The question addressed here is the biaxial strain in the (100) plane needed for the density of ZnCdTeSe (Pmm2) to reach 5.569 g/cm³ within 0.007 g/cm³. It is answered by BLYP+D3 calculations run in SIESTA 5.4.2. Calculations are available only at -2.4, -1.6, -0.8 and 0 %.

Beginning at 0 %, the calculation returns 5.481 g/cm³.

It is known that stretching a crystal usually lowers its density. Given a result that is too low, the search continued with −0.8 %, which gave 5.528 g/cm³.

A linear estimate from the last two runs places the target near −1.50 %. The closest setting that can be used is −1.6 %, and it yields 5.571 g/cm³.

This meets the target 5.569 g/cm³ within the tolerance, and no further run is needed.

The table that follows gives each run from the preceding description in chronological order.

<table>
<tr><th>strain (%)</th><th>density (g/cm³)</th></tr>
<tr><td>0</td><td>5.481</td></tr>
<tr><td>−0.8</td><td>5.528</td></tr>
<tr><td>−1.6</td><td>5.571</td></tr>
</table>